Adjusting the biaxial strain in the (001) plane to set the band gap of Sr3CaSe4 (Cmmm)

To determine at which biaxial strain in the (001) plane the band gap of Sr3CaSe4 (Cmmm) comes to 2.128 eV (within 0.008 eV), we performed a series of PBE calculations with VASP. Runs can be carried out only at -2.4, -1.6, -0.8 and 0 %, with no intermediate settings.

A first calculation at -2.4 % gives a value of 2.018 eV. With the first run placed at one end of the range of settings and its result too low, all remaining candidates lie on a single side. Among them, -1.6 % comes next, and it gives 2.077 eV.

The linear estimate based on the last two runs is about -0.91 %, and the closest setting that can be used, -0.8 %, gives 2.131 eV. After three runs, the setting -0.8 % yields 2.131 eV, which satisfies the target of 2.128 eV.